Screening of crystals of space group R3c for elastic constant C44

Among 8 crystals of space group R3c, a crystal is sought whose elastic constant C44 equals 6.12 GPa, within 1.00 GPa. Each candidate is calculated in turn with PET-MAD-S 1.6 in UPET 0.3.1. For each candidate, the volume per atom is known from earlier calculations and is given here.

| candidate | volume per atom (Å³) |
|---|---|
| Na3AsS3 | 22.047 |
| CaHgF3 | 16.521 |
| LiNbO3 | 10.538 |
| SrHgCl3 | 31.542 |
| SrHgF3 | 18.976 |
| AlInS3 | 19.520 |
| HgPbF3 | 17.407 |
| CaHgI3 | 40.410 |

Previous results show a trend within crystals of space group R3c: a larger volume per atom mostly goes with a lower elastic constant C44. The search uses this to choose. Calculation begins with HgPbF3, which gives 10.21 GPa. Too high a result leads to AlInS3, a candidate with a larger volume per atom (19.520 Å³). The calculation gives 35.20 GPa. The result for AlInS3 moved away from the target, against the rule of thumb, so the volume per atom is not all that determines the outcome. The search continues. A larger volume per atom is needed after this high result, and CaHgI3, at 40.410 Å³, is calculated next, giving 6.67 GPa. With this value inside the tolerance, the search is complete after three runs.